Searching crystals of four elements for a set effective electron mass

Among 11 crystals of four elements, the aim was an effective electron mass of 0.461 mₑ to within 0.020 mₑ. Each candidate was calculated in turn with LDA in SIESTA. The structures had been relaxed beforehand with r2SCAN. Earlier calculations had given the band gap for every candidate, as listed below.

\begin{tabular}{lr}
\hline
candidate & band gap (eV) \\
\hline
Cd6TeSeS4 (Cm) & 0.333 \\
CsTl3Sn2Cl12 (P-4m2) & 2.202 \\
Ga4In4As3P5 (Amm2) & 0.446 \\
BaSrHf2O6 (Fm-3m) & 3.489 \\
ZnSn2Pb3S6 (P4mm) & 0.308 \\
Mg2Zn2SeS3 (P3m1) & 1.881 \\
ScAl3In4N8 (Pm) & 1.190 \\
YScSi2O7 (C2) & 4.549 \\
Al4CdAs4Se (R3m) & 1.458 \\
Al4CdAs4Te (R3m) & 0.646 \\
Si3GeSn2N8 (Pm) & 1.884 \\
\hline
\end{tabular}

In earlier results for crystals of four elements, the effective electron mass was mostly larger when the band gap was larger. The candidates were chosen with this in mind.

1. We started with Si3GeSn2N8, which gave 0.349 mₑ.
2. The value fell short of the target, so we moved to a larger band gap and took CsTl3Sn2Cl12 (2.202 eV), which gave 0.470 mₑ.

This was the crystal being looked for, and the search ended there.